The volume per atom of TaNbCN (P6_3mc) is to be brought to 10.98 Å³, with a tolerance of 0.02 Å³, by varying the biaxial strain in the (0001) plane. All values are obtained from PBEsol calculations in VASP. Only a limited set of settings is available for the calculations, namely -1.6, -0.8, 0, +0.8 and +1.6 %.

The search is begun at +0.8 %, where 11.09 Å³ is found. The next setting is fixed by the observation that stretching a crystal usually gives it more volume. As the present value is too high, the run is made at -0.8 %. It gives 10.85 Å³. If the last two points are joined by a straight line, the target is met at roughly +0.07 %. At 0 %, the nearest setting that can be used, the result is 10.97 Å³. This is within the tolerance, and the search is ended.